## Biaxial strain in the (001) plane as a control on the density of SrRuO3 (I4/mcm)

At which biaxial strain in the (001) plane would the density of SrRuO3 (I4/mcm) come to 6.649 g/cm³, within 0.010 g/cm³? We answered this with PBEsol runs in VASP. The search was limited to the settings for which runs were possible, namely -1.5, -0.75, 0, +0.75 and +1.5 %.

We started at 0 %, which gave 6.597 g/cm³.

Because stretching a crystal usually lowers its density, and the value so far was too low, we moved to −1.5 %. It gave 6.709 g/cm³.

A straight line through the last two runs reached the target at about −0.70 %. The nearest available setting was −0.75 %, which gave 6.654 g/cm³.

This met the target of 6.649 g/cm³ within the tolerance after three runs in total.